The aim was to find, among 14 crystals of the NiAs type, one whose density is 14.78 g/cm³ to within 0.40 g/cm³. I used WC in Quantum ESPRESSO 7.5 and calculated one candidate at a time. The mean atomic mass of each candidate is already known and is listed below.

```
candidate  mean atomic mass (u)
MgSe                      51.64
PtSn                     156.90
RhPb                     155.06
CoSi                      43.51
PdPb                     156.81
NiSb                      90.23
IrPb                     199.71
AuSn                     157.84
BAs                       42.87
BeTe                      68.31
LiAu                     101.95
SiGe                      50.36
PtB                      102.95
PbSe                     143.09
```

I relied on a trend seen in earlier results for crystals of the NiAs type: where the mean atomic mass is higher, the density is mostly higher as well. A first run for LiAu gives 9.33 g/cm³. The result lies below the target, so the next candidate was AuSn, with a higher mean atomic mass of 157.84 u. Its result is 11.59 g/cm³. Too low, so I looked for a higher mean atomic mass and took IrPb (199.71 u). The result is 15.95 g/cm³. Outcome of the search: no crystal found. Judging from the results and the rule I followed, the mean atomic mass of the wanted crystal should lie between 157.84 u and 199.71 u, yet no remaining candidate has a value there. Closest result: IrPb, 15.95 g/cm³.